Finding the pressure that gives Cd3BiAs2N (P-6m2) a wanted change in volume per atom

Question: at what pressure is the change in volume per atom of Cd3BiAs2N (P-6m2) equal to -2.9 %, within 0.3 %? Method: PBE calculations with SIESTA. The choice is limited to 1.5, 3, 4.5 and 6 GPa, the only settings at which runs can be made.

Start with 4.5 GPa: the result is -7.1 %. Too low. To learn which way to move, we run a second time at 6 GPa and get -8.9 %.

A straight line through the last two runs reaches the target at about 1.0 GPa. The nearest available setting is 1.5 GPa, which gives -2.7 %. This meets the target within the tolerance, and the search ends.